At which share of Sn replaced by Ti does the lattice parameter a of SnO2 (Pa-3) reach 4.997 Å, within 0.010 Å? We answer this with PBE calculations in VASP 6.6.1. The choice is limited to 0, 25, 50, 75 and 100 %, the only settings at which runs can be made.

The search begins at 50 %, which gives 5.038 Å. This is above the target, but one point does not give a direction. A second run at 75 % gives 4.968 Å. No setting hits the target. The neighbours 50 % and 75 % give results on either side of 4.997 Å, but neither is within the tolerance. The closer one is 75 %, with 4.968 Å. A straight line between the two reaches 4.997 Å at about 65 %.